### Searching crystals of space group R3 that contain oxygen for a wanted band gap

We search 11 crystals of space group R3 that contain oxygen for one with a band gap of 2.9 eV, allowing 0.1 eV either way. Each candidate is calculated on its own, with PBEsol in SIESTA. The crystal structures themselves come from an earlier relaxation with PBE, a separate method. The mean atomic mass is already known for every candidate. Here it is:

| candidate | mean atomic mass (u) |
|---|---|
| La5YO9 | 61.8 |
| Na3LiNb2Sb2O12 | 34.9 |
| ZnCdSn2O6 | 51.1 |
| Mg2Zn2Ge3SnO12 | 35.4 |
| AlGaO3 | 28.9 |
| TaNbH2O6 | 37.2 |
| Sc3GaO6 | 30.1 |
| Li7TaO6 | 23.3 |
| Mg2Zn2GeSn3O12 | 40.0 |
| ScAlGa2O6 | 30.7 |
| Al2GaInO6 | 33.5 |

To choose well, we use what earlier results show for crystals of space group R3 that contain oxygen, namely that a higher mean atomic mass mostly comes with a smaller band gap. We start with AlGaO3. Its band gap comes out as 3.5 eV. Too high. So we look for a higher mean atomic mass and choose Na3LiNb2Sb2O12, at 34.9 u. Its result is 2.3 eV. The linear estimate from the last two results is a mean atomic mass of about 31.9 u. Among those left, ScAlGa2O6 is nearest at 30.7 u, and its result is 3.7 eV. A straight line through the last two results puts the target at a mean atomic mass of about 33.1 u. Of the crystals left, Al2GaInO6 comes nearest, with 33.5 u, and it gives 2.9 eV. This crystal matches the target of 2.9 eV, so we are done after four runs.